A crystal with a mean nearest-neighbour distance of 2.483 Å, within 0.020 Å, was sought among 8 crystals of two elements. The mean nearest-neighbour distance was calculated for one candidate after another with PET-OMat-S in UPET 0.3.1. The candidates are listed below together with their mean atomic mass, known from before.

| candidate | structure | mean atomic mass (u) |
|---|---|---|
| IrSe2 | C2/m | 117 |
| WP2 | C2/m | 82 |
| VNi2 | I4/mmm | 56 |
| LuTe | zinc blende | 151 |
| TbS | rock salt | 95 |
| SiS2 | P3_221 | 31 |
| InIr | CsCl type | 154 |
| FeRh | CsCl type | 79 |

For crystals of two elements, a higher mean atomic mass has been found in earlier results to go mostly with a larger mean nearest-neighbour distance. The choice was guided by this.

For FeRh, the first candidate, the mean nearest-neighbour distance came out as 2.600 Å. The result exceeded the target, and VNi2, whose mean atomic mass was 56 u, was chosen for its lower mean atomic mass. It gave 2.469 Å. The target of 2.483 Å is met within the tolerance, so this crystal is the one that was sought.